At which strain along [001] under uniaxial stress would the density of Hf3TiN2 (Amm2) come to 11.720 g/cm³, within 0.010 g/cm³? This was determined by PBEsol calculations in Quantum ESPRESSO 7.5. Only the settings -1.2, 0, +1.2 and +2.4 % were available for the runs.

The search began at 0 %, which gave 11.811 g/cm³.
The current value was too high, and stretching a crystal usually lowers its density. Accordingly, +2.4 % was chosen as the next setting. Its run gave 11.640 g/cm³.
From the last two runs, a linear estimate placed the target near +1.3 %. The nearest available setting, +1.2 %, gave 11.726 g/cm³.
With the result within the tolerance around the target of 11.720 g/cm³, the search was complete after three runs.